## Tuning the volume per atom of Al3Ga3WO12 (R3) through the pressure

The task was to set the pressure so that Al3Ga3WO12 (R3) had a volume per atom of 9.33 Å³, within 0.02 Å³. Calculations with PBEsol in VASP 6.6.1 answered it. We could run the calculations at 0, 3, 6 and 9 GPa and at no other settings.

First we tried 9 GPa. That gave 9.21 Å³.

Pressure lowers the volume per atom. The value so far was too low, so this fixed the side to search. We ran 3 GPa and obtained 9.44 Å³.

A linear estimate put the target at about 5.9 GPa. The next run used 6 GPa, the nearest setting. Result: 9.32 Å³.

That fell within the tolerance. No further run was needed.